The following question is considered: at which strain along [001] under uniaxial stress is a minimum direct gap of 3.70 eV obtained for SnO2 (rutile), within 0.02 eV? It is answered by calculations with PBE0@PBE in GPAW. The structures used here had previously been relaxed with PBEsol. The settings open to calculation are restricted to -3, -1.5, 0, +1.5 and +3 %.

A value of 3.48 eV results from the first run, at 0 %. The value obtained is too low. To establish which way to go, a further run is carried out at +1.5 %, which yields 3.37 eV. A linear estimate from the last two runs places the target at about -3.0 %. The run is therefore made at -3 %, the nearest available setting, and yields 3.69 eV. Since this falls within the tolerance, the search is complete, three runs having been made.

The runs described above are listed in the table below in the order in which they were carried out.

| strain (%) | minimum direct gap (eV) |
|---|---|
| 0 | 3.48 |
| 1.5 | 3.37 |
| -3 | 3.69 |